Calculations with PBE in SIESTA 5.4.2 were run on one candidate at a time to find which of 15 crystals of space group P4/mmm that contain ruthenium had a density of states near the Fermi level of 1.009 states/eV per atom, within 0.040 states/eV per atom. The candidates and their known mean atomic mass were as follows.

```
candidate  mean atomic mass (u)
NbCoRu2                      88
RuMo                         99
KLaRu2O6                     48
Al4CuRu                      45
RbLaRu2O6                    52
KScRu2O6                     38
NiAg2Ru                      94
NaLaRu2O6                    46
LiLaRu2O6                    44
Ti2NiRu                      64
IrRuSi2                      87
CuRu                         82
Ru2SnPbO6                    62
CoNiRu2                      80
Cu2RuMo                      81
```

In earlier results for crystals of space group P4/mmm that contain ruthenium, a higher density of states near the Fermi level was mostly found where the mean atomic mass was higher. This trend guided the search.

The first candidate was RbLaRu2O6, with a density of states near the Fermi level of 0.700 states/eV per atom. The value was too low. The search moved to a higher mean atomic mass with Ti2NiRu (64 u), which gave 1.022 states/eV per atom. This crystal was accepted as the one sought, which ended the search.